Which biaxial strain in the (0001) plane brings the mean nearest-neighbour distance of ZrWC2 (P-6m2) to 2.2410 Å, within 0.0020 Å? PBEsol calculations in the unnamed plane-wave code are made at several settings to find out. Runs are available only at -2, -1, 0, +1 and +2 %.

The first run, at +2 %, gives 2.2516 Å. It is known that stretching a crystal usually moves its atoms apart. The value so far being too high, 0 % was chosen next and gave 2.2309 Å.

A linear estimate points to roughly +1.0 %, so the next run is at the nearest setting, +1 %. It gives 2.2411 Å. The value is close enough to the target, so no further run is needed. The search took three runs.

All runs are listed below in the order in which they were carried out.

| strain (%) | mean nearest-neighbour distance (Å) |
|---|---|
| 2 | 2.2516 |
| 0 | 2.2309 |
| 1 | 2.2411 |